### Tuning the density of Ni3PtSi3Ge (Pm) through the strain along [100] under uniaxial stress

At which strain along [100] under uniaxial stress does the density of Ni3PtSi3Ge (Pm) reach 8.56 g/cm³, within 0.01 g/cm³? We answer this with a series of LDA calculations in VASP 6.6.1. Runs were possible at -3, -1.5, 0, +1.5 and +3 % and at no other settings, which limits the question to these points.

The first run, at 0 %, gives 8.60 g/cm³.

The value so far was too high. Because stretching a crystal usually lowers its density, the next run used +1.5 %, which gave 8.56 g/cm³. This lies within the tolerance, so the search ends here.